Tuning the mean nearest-neighbour distance of GaAlN2 (P4/mmm) by strain along [001] under uniaxial stress

The strain along [001] under uniaxial stress at which the mean nearest-neighbour distance of GaAlN2 (P4/mmm) equals 2.020 Å within 0.004 Å is sought. Calculations are carried out with PBEsol in VASP. Runs are restricted to the settings -3, -2, -1 and 0 %.

The initial setting is 0 %, for which the calculation gives 2.070 Å. So far the result is too high. It is known that stretching a crystal usually moves its atoms apart. The search is therefore moved to −1 %, and 2.051 Å is obtained. A straight line through the last two runs reaches the target at about −2.6 %. The nearest available setting, −3 %, is used next and gives 2.009 Å. With the target between the values found at −3 % and −1 %, the search continues at −2 %, where the result is 2.030 Å. The target of 2.020 Å is bracketed by the results for −3 % and −2 %, two adjacent settings, and no further setting can be tried. Since neither result is within the tolerance, the search is ended without a match. The closest result, 2.030 Å, belongs to −2 %. Interpolating linearly gives about −2.5 % for the target.